**Selecting a crystal by its formation energy from among crystals of three elements**

Calculations with r2SCAN+rVV10 in the unnamed plane-wave code are used to identify which of 17 crystals of three elements has a formation energy of -2.8614 eV/atom, to within 0.0900 eV/atom. They are done one candidate at a time. For each candidate, the mean nearest-neighbour distance has already been calculated. These values are collected in the following table.

```
candidate,structure,mean nearest-neighbour distance (Å)
MgZn4S5,I-4m2,2.34
MoTeS,R3m,2.52
Y6AlN7,C2/m,2.32
MgSiO3,Cmcm,1.84
ZnGeO3,R-3,1.89
CdSnS2,P4mm,2.62
NaPN2,I-42d,1.83
In2FeF4,I4/mmm,2.25
Sr2FeO3,Immm,2.16
Ni3IrSi4,Pm,2.30
ZnHgI4,P-4m2,2.72
Hf3SnS8,P-3m1,2.55
Sc4InN5,C2/m,2.22
VSiGe,F222,2.50
CrMoS4,P-6m2,2.34
Nb2V3Mo,R-3m,2.68
NbMo3S8,Imm2,2.41
```

For crystals of three elements, earlier results indicate that a larger mean nearest-neighbour distance mostly goes with a higher formation energy, and the choice of candidates is guided by this.

1. For NbMo3S8, taken first, the result is -1.1147 eV/atom.
2. This is too high, so a crystal with a smaller mean nearest-neighbour distance is chosen next: MgSiO3, with a mean nearest-neighbour distance of 1.84 Å. It gives -2.8958 eV/atom.

With this value the target of -2.8614 eV/atom is met within the tolerance, and this crystal is taken as the one sought.